The aim is to find the biaxial strain in the plane normal to [001] at which the pressure of BeO (wurtzite) reaches 17.5 GPa, within 0.1 GPa. This is determined by a series of PBE calculations in the unnamed code. Within this study, a crystal can be evaluated at -4.28, -4.22, -0.22, -0.14, +0.56 and +4.72 % only.

Starting at +4.72 %, one obtains −13.0 GPa.

The result up to this point is too low. Given that stretching a crystal lowers the pressure in it, the setting −0.14 % is examined next. It gives 0.5 GPa.

A straight line through the last two results reaches the target at about −6.260 %. The nearest available setting, −4.28 %, gives 17.8 GPa.

A linear estimate from the last two runs places the target near −4.208 %. The closest setting available is −4.22 %, which yields 17.5 GPa.

With this result inside the tolerance, the search is complete after four runs.